**Search over biaxial strain in the (001) plane for a target density of MnFeCo2 (Imm2)**

Calculations with PBEsol, performed in VASP 6.6.1, were used to establish at which biaxial strain in the (001) plane the density of MnFeCo2 (Imm2) came to 8.897 g/cm³ within a tolerance of 0.030 g/cm³. Runs were possible only at the following settings: -2.4, -1.2, 0, +1.2 and +2.4 %.

The search began at 0 %, where the result was 8.575 g/cm³.

The current value was too low, and because stretching a crystal usually lowers its density, the search turned to the side this implied. At -1.2 % the result was 8.732 g/cm³.

A straight line through the last two results reached the target at about -2.5 %. The nearest available setting was -2.4 %, which gave 8.900 g/cm³.

This met the target of 8.897 g/cm³ within the tolerance, and no further runs were made.